Setting the volume per atom of LiAgS (Cmcm) through control of biaxial strain in the (010) plane

Calculations with PET-OMAD-S in UPET 0.3.1 serve to establish the biaxial strain in the (010) plane at which LiAgS (Cmcm) attains a volume per atom of 18.146 Å³, within 0.050 Å³. The available runs are restricted to the settings -2, -1, 0, +1 and +2 %.

At 0 %, the first run yields 17.825 Å³. The last value was too low. Because stretching a crystal usually gives it more volume, the search continued at +1 %, where the value is 18.113 Å³. This lies within the tolerance, and the search is complete after two runs.